Locating a target value of band gap among crystals of four elements

The aim of this search is to identify, among 13 crystals of four elements, one whose band gap equals 0.7 eV to within 0.1 eV. Each candidate was calculated individually with CP2K at the PBE level.

For reference, the values of mean nearest-neighbour distance obtained in earlier calculations are summarised below for all candidates.

```
candidate,structure,mean nearest-neighbour distance (Å)
CdSnPb4Te6,P-3m1,3.218
In5Ag4Au2Sn,Cm,2.886
ZrCo5PtGe6,Cmm2,2.473
SrTiSeO2,Pmm2,2.206
TaV2MoP4,P-6m2,2.429
GeSnSb2Se5,Cm,2.700
Sc2TaNbO8,P2,1.955
LaYTa2O8,P2,1.992
ZrMoCN,P4/mmm,2.220
ScInPN,P3m1,2.290
ScAlIn4N6,Cm,2.081
Ta3Ir3SiGe2,P-6,2.520
HfPbSO2,P4/mmm,2.338
```

Previous results for crystals of four elements show a general tendency for the band gap to be smaller when the mean nearest-neighbour distance is larger, and candidates were chosen with this in mind.

1. The first calculation, for CdSnPb4Te6, yields a band gap of 0.4 eV.
2. Being below the target, this result points to a smaller mean nearest-neighbour distance. In5Ag4Au2Sn, with 2.886 Å, was therefore calculated next and gives 0.0 eV.
3. Contrary to the expected trend, In5Ag4Au2Sn moves the result away from the target, so the mean nearest-neighbour distance cannot be the sole guide. As the result falls short of the target, we turned to GeSnSb2Se5, whose mean nearest-neighbour distance is smaller (2.700 Å). The calculated value is 0.0 eV.
4. This is too low, so a crystal with a smaller mean nearest-neighbour distance was chosen next: ZrCo5PtGe6, with a mean nearest-neighbour distance of 2.473 Å. It gives 0.0 eV.
5. The value lies below the target. The next candidate, ScInPN, has a smaller mean nearest-neighbour distance of 2.290 Å and yields 0.8 eV.

This crystal meets the requirement, and no further candidates were examined.